We look for the biaxial strain in the (0001) plane at which RbYS2 (R-3m) has a minimum direct gap of 3.67 eV, within 0.01 eV. The runs use mBJ in VASP 6.6.1. The structures used here are those relaxed with PBEsol. The set of settings for which results can be obtained is limited to -3, -2, -1 and 0 %.

A first calculation at 0 % returns 3.92 eV. The first run, made at the end of the available range, gave too high a value. This leaves the settings on one side only. Of these, -2 % is next, and it yields 3.77 eV. Fitting a straight line to the last two runs gives roughly -3.3 %. The closest setting is -3 %, where the value is 3.67 eV. The deviation from the target 3.67 eV is within the tolerance. The search ends here.